The task is to find the biaxial strain in the (001) plane at which LiV2O4 (spinel) has a volume per atom of 9.89 Å³, to within 0.02 Å³. The calculations use r2SCAN in VASP. We can only run the calculation at the following settings: -1.5, -0.75, 0, +0.75 and +1.5 %.

At 0 %, the starting point, the result is 9.92 Å³. At this point the value is too high. Recall that stretching a crystal usually gives it more volume. Following this, we move to −0.75 %, which gives 9.84 Å³. Neither −0.75 % nor 0 % comes within the tolerance, although the target of 9.89 Å³ lies between their results. The closest is 0 %, with 9.92 Å³. A straight line between the two results reaches 9.89 Å³ at about −0.28 %.